# The mean nearest-neighbour distance of CdS (wurtzite) as a function of biaxial strain in the (0001) plane, with a search for a target value

At which biaxial strain in the (0001) plane does the mean nearest-neighbour distance of CdS (wurtzite) reach 2.552 Å, within 0.001 Å? I answer this with PBE calculations in Quantum ESPRESSO. Only the settings -2.4, -1.6, -0.8 and 0 % can be calculated here.

The first run, at 0 %, gives 2.569 Å. Because stretching a crystal usually moves its atoms apart and the current value is too high, the next setting to try is −1.6 %. It gives 2.553 Å. This falls within the tolerance, so I ended the search.